This section determines, by PBE calculations in GPAW 26.7.0, the biaxial strain in the (0001) plane that brings the in-plane stress of Pb2TeSe (R-3m) to -0.6 GPa with a tolerance of 0.1 GPa. It should be borne in mind that the workflow permits runs at -1, -0.5, +0.5 and +1 % alone.

Run one is made at +1 % and gives 0.6 GPa. It is known that more stretching needs more tensile stress. With the present value too high, the search therefore moves to -0.5 %, which returns -0.3 GPa. On a linear estimate from the two most recent runs, the target lies near -1.00 %. A run at -1 %, the nearest available setting, gives -0.7 GPa. The target is reached to within tolerance, and the search ends.